This section determines the biaxial strain in the (0001) plane at which Al2O3 (R-3c) attains a density of 3.98 g/cm³, with a tolerance of 0.01 g/cm³. All runs use rigid-ion Morse in LAMMPS 22 Jul 2025. Only the settings 0, +0.8, +1.6 and +2.4 % can be computed.

The first run, at 0 %, gives 4.06 g/cm³. The current value is too high. Since stretching a crystal usually lowers its density, the setting should move accordingly. The next run uses +0.8 %. Its value is 4.02 g/cm³. A straight line through the last two runs reaches the target at about +1.60 %. The nearest available setting is +1.6 %, and it gives 3.97 g/cm³. This meets the target of 3.98 g/cm³ within the tolerance. The search stops after three runs.